Screening crystals that contain cadmium for a target value of the maximum zone-centre phonon frequency without LO shift

Among 14 crystals that contain cadmium, one is sought whose maximum zone-centre phonon frequency without LO shift equals 676.69 cm⁻¹ within 20.00 cm⁻¹. The candidates are calculated one after the other with PET-MAD-S 1.6 in UPET 0.3.1. Earlier calculations give the following values of volume per atom for the candidates.

```
candidate   structure  volume per atom (Å³)
Cd4PbS5        I4/mmm                21.540
Cd3BiAs2P       P-6m2                30.102
CdSnN2            R3m                15.773
ZnCdTe2           R3m                31.749
ZnCdTe2         P-4m2                31.711
ZnCdTe2          P3m1                31.765
K6CdCl8         Fm-3m                32.152
Hf3CdN4         Pm-3m                11.892
VCdAsO6           P-1                11.972
Cd6TeSe3S2       P3m1                28.572
CdZnS2           P3m1                22.375
Ca4Li2CdAg       R-3m                27.646
CdHg3Te2S2     P4/mmm                24.985
MgCdSe2          P3m1                27.548
```

The choice is guided by earlier results for crystals that contain cadmium: where the volume per atom is larger, the maximum zone-centre phonon frequency without LO shift mostly takes a smaller value.

For Cd3BiAs2P, the first candidate, the calculation gives 250.10 cm⁻¹. To raise the result, the search moves to a smaller volume per atom: VCdAsO6, with 11.972 Å³, gives 944.65 cm⁻¹. The value is too high. Taking Cd4PbS5 next, whose volume per atom is 21.540 Å³ and thus larger, gives 285.44 cm⁻¹. A straight line through the last two results puts the target at a volume per atom of about 15.861 Å³. Of the crystals left, CdSnN2 comes nearest, with 15.773 Å³. It gives 677.07 cm⁻¹. The result matches the target of 676.69 cm⁻¹ within the tolerance, so this crystal is the one looked for, found after four runs.